Finding the strain along [0001] under uniaxial stress that gives PbTe (NiAs type) the volume per atom we want

The question here is at which strain along [0001] under uniaxial stress the volume per atom of PbTe (NiAs type) reaches 33.402 Å³, within 0.008 Å³. We'll answer it with LDA calculations in SIESTA. We can only run it at -2, -1, 0, +1 and +2 %, so those are the settings to pick from.

Starting at +1 %, we get 33.528 Å³. So far the result is too high. The physics helps here: stretching a crystal usually gives it more volume. Following that, we pick -1 %, which comes out at 33.434 Å³. A straight line through the last two runs hits the target at about -1.7 %. The nearest setting we can use is -2 %, which gives 33.399 Å³. This result meets the target within the tolerance, and with three runs made, we're finished.